At what biaxial strain in the (0001) plane does NbN (WC type) attain a volume per atom of 10.6 Å³, to within 0.1 Å³? Calculations with r2SCAN in VASP 6.6.1 are used to answer this. Calculations are available only at the following settings: -4.5, -3, -1.5 and 0 %.

The search begins at 0 %, where the result is 10.9 Å³. The result up to this point is too high. Given that stretching a crystal usually gives it more volume, the setting -3 % is examined next. It gives 10.3 Å³.

The last two results, joined by a straight line, point to about -1.5 %. Calculation at the nearest available setting, -1.5 %, returns 10.6 Å³. With this result inside the tolerance, the search is complete after three runs.